# Selecting from oxygen vacancies by defect formation energy

Among 12 oxygen vacancies, we look for one with a defect formation energy of 5.04 eV, within 0.10 eV. The defect formation energy is calculated with PBE in Quantum ESPRESSO 7.5 for one candidate after another.

Earlier calculations give the following values of maximum shift of a host atom for the candidates.

| candidate | crystal structure | defect | max. shift of a host atom (Å) |
|---|---|---|---|
| Zr2HfSiO8 | Cmm2 | O vacancy (site 2 of 4), cell of 23 atoms | 0.200 |
| MnSiO4 | Cmmm | O vacancy (next to 1 Mn and 2 Si), cell of 35 atoms | 0.360 |
| BaSrTi2O6 | P4/mmm | O vacancy (site 1 of 3), cell of 29 atoms | 0.162 |
| La3YO6 | P3m1 | O vacancy (site 3 of 6), cell of 29 atoms | 0.085 |
| ZrNbO4 | P-4m2 | O vacancy (next to 2 Zr), cell of 23 atoms | 0.180 |
| KLaTi2O6 | Amm2 | O vacancy (site 3 of 3), cell of 29 atoms | 0.218 |
| HfIrRu2O8 | Pmmm | O vacancy (next to 3 Ru), cell of 23 atoms | 0.207 |
| Si3GeO8 | P2/m | O vacancy (site 4 of 4), cell of 47 atoms | 0.097 |
| LaScSi2O7 | C2 | O vacancy (site 2 of 4), cell of 32 atoms | 0.274 |
| CaV2O6 | C2/m | O vacancy (site 3 of 3), cell of 26 atoms | 0.305 |
| ZrHf3O8 | P2/m | O vacancy (site 4 of 4), cell of 23 atoms | 0.056 |
| AlGaO3 | C2/m | O vacancy (4-fold site), cell of 29 atoms | 0.764 |

Among oxygen vacancies, a larger maximum shift of a host atom has mostly gone together with a lower defect formation energy in earlier results, and this guides our choice.

The first candidate is the O vacancy in ZrHf3O8, and its defect formation energy comes out as 6.86 eV. The result is above the target. We therefore try the O vacancy in MnSiO4, with a larger maximum shift of a host atom of 0.360 Å, and obtain 3.15 eV. Joining the last two results by a straight line, we expect the target at a maximum shift of a host atom near 0.205 Å. The closest remaining candidate is the O vacancy in HfIrRu2O8 (0.207 Å), which gives 3.61 eV. This is too low, so we turn to a crystal with a smaller maximum shift of a host atom: the O vacancy in La3YO6, whose maximum shift of a host atom is 0.085 Å. It gives 6.01 eV. The last two results, joined by a straight line, reach the target at a maximum shift of a host atom of roughly 0.134 Å. The O vacancy in BaSrTi2O6, with 0.162 Å, is the nearest candidate left, and its result is 5.04 eV. This is the crystal we were looking for, and the search ends here after five runs.